# Finding the biaxial strain in the (001) plane that gives ZnS (zinc blende) a chosen volume per atom

The goal here is to find the biaxial strain in the (001) plane at which ZnS (zinc blende) has a volume per atom of 20.48 Å³, within 0.04 Å³. We answer this with PET-OMat-S, using UPET 0.3.1. You may choose only among -1.5, 0, +1.5 and +3 %, since no other settings can be run.

The first run, at -1.5 %, gives 19.93 Å³. To correct a value that is too low, we use the fact that stretching a crystal usually gives it more volume. This leads to 0 %, and the run gives 20.20 Å³.

A straight line through the last two runs reaches the target at about +1.6 %. The nearest available setting is +1.5 %, which gives 20.46 Å³. That is close enough to 20.48 Å³, and no further runs are needed.